**A target maximum zone-centre phonon frequency without LO shift among crystals that contain lead**

Which of 10 crystals that contain lead has a maximum zone-centre phonon frequency without LO shift of 799 cm⁻¹, within 10 cm⁻¹? We calculate the maximum zone-centre phonon frequency without LO shift one candidate at a time with PET-OMat-S in UPET 0.3.1. Earlier calculations give the following values of volume per atom for the candidates:

| candidate | volume per atom (Å³) |
|---|---|
| SiGe2Pb (P-4m2) | 27.156 |
| Pb4Te2SeS (P2/m) | 31.877 |
| YRu3Pb2 (P6/mmm) | 20.711 |
| ZrTiPb2S6 (Amm2) | 25.193 |
| PbBi3 (Cm) | 35.593 |
| CaLiPb (P-6m2) | 26.311 |
| MgPb2Te2Se (I4mm) | 30.855 |
| CuPbBi2 (P4/mmm) | 26.860 |
| Pb3Se2S (C2/m) | 29.020 |
| Si4PbC5 (I-4) | 11.755 |

Among crystals that contain lead, a larger volume per atom has mostly gone with a lower maximum zone-centre phonon frequency without LO shift in earlier results, and this guides which candidate we try.

Candidate one: SiGe2Pb. Result: 331 cm⁻¹. The result is below the target, which points to a crystal with a smaller volume per atom. For YRu3Pb2, with a volume per atom of 20.711 Å³, the value obtained is 226 cm⁻¹. The result for YRu3Pb2 moved away from the target, against the rule of thumb, so the volume per atom is not all that counts. The search goes on. Because the result is too low, Si4PbC5 is calculated next. Its volume per atom of 11.755 Å³ is smaller, and it yields 801 cm⁻¹. This is the crystal we were looking for, so the search ends here.